## A target ionisation energy among films that contain sulfur

An ionisation energy of 4.36 eV, within 0.04 eV, is the target for a search among 10 films that contain sulfur. Each candidate is calculated in turn with PBE in GPAW 26.7.0.

The mean nearest-neighbour distance of each candidate is known from earlier calculations and is listed below.

```json
[
  {"candidate": "TlBiSeS(100)", "crystal structure": "C2/m", "film": "7.5 Å", "mean nearest-neighbour distance (Å)": 2.932},
  {"candidate": "LiScS2(11-20)", "crystal structure": "R-3m", "film": "5.5 Å", "mean nearest-neighbour distance (Å)": 2.476},
  {"candidate": "CdHgTeS(11-20)", "crystal structure": "R3m", "film": "8.9 Å", "mean nearest-neighbour distance (Å)": 2.608},
  {"candidate": "V4GaS8(001)", "crystal structure": "F-43m", "film": "4.9 Å", "mean nearest-neighbour distance (Å)": 2.301},
  {"candidate": "ZrTiS4(010)", "crystal structure": "P2_1/m", "film": "7.5 Å", "mean nearest-neighbour distance (Å)": 2.336},
  {"candidate": "ZnCd2S3(11-20)", "crystal structure": "P3m1", "film": "6.1 Å", "mean nearest-neighbour distance (Å)": 2.404},
  {"candidate": "Pb5SeS4(010)", "crystal structure": "C2/m", "film": "4.3 Å", "mean nearest-neighbour distance (Å)": 2.738},
  {"candidate": "BaS2(010)", "crystal structure": "C2/c", "film": "4.8 Å", "mean nearest-neighbour distance (Å)": 2.433},
  {"candidate": "In2Rh4S9(0001)", "crystal structure": "–", "film": "8 Å, In at the surface", "mean nearest-neighbour distance (Å)": 2.359},
  {"candidate": "GeSnS2(010)", "crystal structure": "Cm", "film": "4.0 Å", "mean nearest-neighbour distance (Å)": 2.500}
]
```

The choice is guided by earlier results for films that contain sulfur, in which a larger mean nearest-neighbour distance mostly came with a lower ionisation energy.

Calculation of the first candidate, ZnCd2S3(11-20), yields 5.95 eV. As the last value lies above the target, Pb5SeS4(010), with a larger mean nearest-neighbour distance of 2.738 Å, follows. It yields 4.83 eV. A straight-line estimate through the last two results gives a mean nearest-neighbour distance of about 2.878 Å. The nearest remaining candidate, TlBiSeS(100) at 2.932 Å, yields 4.39 eV. The target of 4.36 eV is met, so this is the crystal that was looked for.